Finding the biaxial strain in the (100) plane that gives As2Se3 (C2/m) a chosen strain normal to the plane

This section searches for the biaxial strain in the (100) plane that brings the strain normal to the plane of As2Se3 (C2/m) to -0.6 %, to within 0.1 %, using PET-OMat-S+D3(BJ) calculations in UPET 0.3.1. Calculations can be run only at the settings -2, -1, +1 and +2 %, so the answer has to be taken from among these values.

The result of the first run, at +2 %, is -1.2 %.
Here the value is too low, and a crystal that is stretched in a plane usually gets thinner across it. This points to +1 % as the next setting, which yields -0.6 %.
This meets the target of -0.6 % within the tolerance, and no further runs are needed.